### Search for a specified bulk modulus in crystals that contain titanium

Which of 13 crystals that contain titanium has a bulk modulus of 169.1 GPa, within 8.0 GPa? We answer this by calculating the bulk modulus of one candidate after another with MACE-MPA-0 in MACE 0.3.16.

The volume per atom of each candidate is known from earlier calculations and is listed below.

| candidate | structure | volume per atom (Å³) |
|---|---|---|
| TiTaMo2 | P2/m | 16.392 |
| HfTi2Nb3C6 | C2/m | 11.200 |
| TiTaAl4 | Amm2 | 15.845 |
| Hf2Ti2NbC5 | Imm2 | 11.439 |
| Ti3VO6 | R3 | 10.693 |
| TiCu9Pt2 | P4/mmm | 13.019 |
| TiAlCoNi | P4mm | 12.649 |
| Ti4CdP4S | I4/mmm | 19.278 |
| Ti4In2BO | P-3m1 | 15.251 |
| La2TiFeO6 | Amm2 | 20.808 |
| Ti2GePbO6 | P4/mmm | 12.192 |
| TiNbAl6 | C2/m | 15.509 |
| Zr2HfTiSi8 | Amm2 | 15.986 |

The choice of candidates follows a trend from earlier results for crystals that contain titanium: a larger volume per atom mostly comes with a lower bulk modulus. For TiCu9Pt2, the first candidate, the bulk modulus comes out as 143.3 GPa. Being below the target, the result calls for a smaller volume per atom. The next candidate, Ti2GePbO6 at 12.192 Å³, gives 166.1 GPa. With a result matching 169.1 GPa, this crystal is the one sought, identified after two runs.